# Searching manganese-doped crystals that contain molybdenum for a given substitution energy

There are 11 manganese-doped crystals that contain molybdenum to choose from, and the goal is a substitution energy of 1.294 eV within 0.060 eV. Candidates are calculated in turn with r2SCAN in the unnamed plane-wave code.

The change in volume per atom of each candidate is already known from earlier calculations:

| candidate | crystal structure | defect | change in volume (%) |
|---|---|---|---|
| Nb4WMo3 | P4/mmm | Mn-doped, cell of 32 atoms | −0.800 |
| Al5Mo | P6_322 | Mn-doped, cell of 36 atoms | −1.123 |
| MoSi2 | I4/mmm | Mn-doped, cell of 27 atoms | −1.250 |
| Ta5W4Mo | P4/mmm | Mn-doped, cell of 40 atoms | −0.975 |
| NbW2Mo2C5 | P3m1 | Mn-doped, cell of 40 atoms | −1.029 |
| Al2WMo5 | P-4m2 | Mn-doped, cell of 32 atoms | −1.033 |
| Mo3Te4 | R-3 | Mn-doped, cell of 28 atoms | −1.554 |
| WMo | C2/m | Mn-doped, cell of 24 atoms | −0.612 |
| NbMoN2 | P-6m2 | Mn-doped, cell of 36 atoms | −0.024 |
| Co3Mo | P6_3/mmc | Mn-doped, cell of 24 atoms | −0.664 |
| Pt2WMo | Pmm2 | Mn-doped, cell of 32 atoms | −0.184 |

For manganese-doped crystals that contain molybdenum, earlier results link a larger change in volume per atom to a lower substitution energy in most cases. This is used to pick the next candidate. For Mn-doped WMo, the first candidate, the result is 0.458 eV. Since the value falls short, a candidate with a smaller change in volume per atom comes next. That is Mn-doped NbW2Mo2C5 (−1.029 %), which gives 1.378 eV. From the last two results, the linear estimate is a change in volume per atom of about −0.991 %. Among those left, Mn-doped Ta5W4Mo is nearest with −0.975 %. It gives 1.245 eV. That is within the tolerance, so this crystal is the one being looked for.